Finding the pressure that gives MgTiO3 (I4/mcm) a chosen density

At which pressure does the density of MgTiO3 (I4/mcm) reach 3.890 g/cm³, within 0.006 g/cm³? We answer this with calculations using rigid-ion Morse in LAMMPS 22 Jul 2025. Runs can be done at 0, 2, 4 and 6 GPa, and at no other setting.

The first setting tried is 0 GPa, which gives 3.767 g/cm³. At this point the result is too low. It is known that pressure raises the density. Applying this, the next setting is 4 GPa, and the run gives 3.849 g/cm³.

A linear estimate from the last two runs puts the target near 6.0 GPa. We use the closest available setting, 6 GPa. It gives 3.888 g/cm³. No further runs are needed, because this value is within the tolerance. In total, the search took three runs.